## Finding the biaxial strain in the (001) plane that gives GeSnO4 (P2_1/c) a chosen band gap

Goal: a band gap of 0.52 eV for GeSnO4 (P2_1/c), within 0.01 eV, by choosing the biaxial strain in the (001) plane. Method: PBEsol, run in SIESTA 5.4.2. The atomic positions and cells had already been relaxed with PBE. Only the settings -0.8, 0, +0.8 and +1.6 % are open to us.

We begin at 0 %. The result is 0.44 eV.

We are below the target. To learn the direction, a second run is needed. At +0.8 % it gives 0.39 eV.

By a linear estimate, the target lies at about -1.28 %. The nearest setting available is -0.8 %, which yields 0.52 eV.

The result is close enough to 0.52 eV. The search is complete after three runs.